A target minimum direct gap among crystals that contain aluminium

Target: a minimum direct gap of 1.29 eV, within 0.08 eV, among 11 crystals that contain aluminium. Candidates are computed in turn with PBE in VASP. Already known for all candidates is the mean atomic mass:

```
candidate     structure  mean atomic mass (u)
GaAlP2           Pmc2_1                    40
TaAlSn2O6        P4/mmm                    54
AlIn3As3P            Pm                    78
Al3InSb4           Amm2                    85
Al2InN3          I4/mmm                    35
AlInCu2O4         P-3m1                    42
Zn2Al2GaInO8         Pm                    36
AlBiO3           I4/mcm                    57
NbAlO4            P-4m2                    31
VAlAg4O6           F222                    50
AlSbO3             R-3c                    39
```

Among crystals that contain aluminium, those whose mean atomic mass is higher have mostly shown a smaller minimum direct gap in earlier results. The search uses this as a guide.

The search starts with AlSbO3, which gives 1.89 eV.

This is too high. The next candidate should have a higher mean atomic mass. TaAlSn2O6, at 54 u, gives 1.23 eV.

With this result the search has found its crystal, after two runs.